# Locating the biaxial strain in the (001) plane at which BaSrRuO4 (I4mm) attains a prescribed density

For BaSrRuO4 (I4mm), the aim is to find the biaxial strain in the (001) plane at which the density comes to 6.37 g/cm³ within 0.02 g/cm³. Calculations with PBE, carried out in SIESTA 5.4.2, settle the matter. At our disposal are runs at the settings -4.5, -3, -1.5 and 0 % and at no others, and it is within this set that the answer has to be found.

Starting at -4.5 %, one obtains 6.63 g/cm³. It is known that stretching a crystal usually lowers its density. With the current value too high, this fixes the side on which the search must continue, and the run with -3 % returned 6.49 g/cm³. Drawing a straight line through the last two points, one expects the target near -1.7 %. The run at -1.5 %, the nearest setting to this, yields 6.37 g/cm³. That meets the target. The setting sought is -1.5 %, with a result of 6.37 g/cm³, found in three runs.

Taken together, the runs form the sequence set out in the following table.

```json
[
  {"strain (%)": -4.5, "density (g/cm³)": 6.63},
  {"strain (%)": -3, "density (g/cm³)": 6.49},
  {"strain (%)": -1.5, "density (g/cm³)": 6.37}
]
```